The question addressed here is the share of S replaced by Se needed for the volume per atom of ZnS (wurtzite) to reach 22.3 Å³ within 0.2 Å³. It is answered by r2SCAN+D3(BJ) calculations run in the unnamed code. Calculations are available only at 0, 16.7, 50, 83.3 and 100 %.

The initial run is made at 83.3 % and gives 21.8 Å³. A value below the target after one run leaves the direction open, so the next run is placed at 50 %. The result is 20.8 Å³. From a linear estimate through the last two points, the target lies at about 100 %. The next run therefore uses 100 % and gives 22.4 Å³. The value falls within the tolerance, which ends the search after three runs.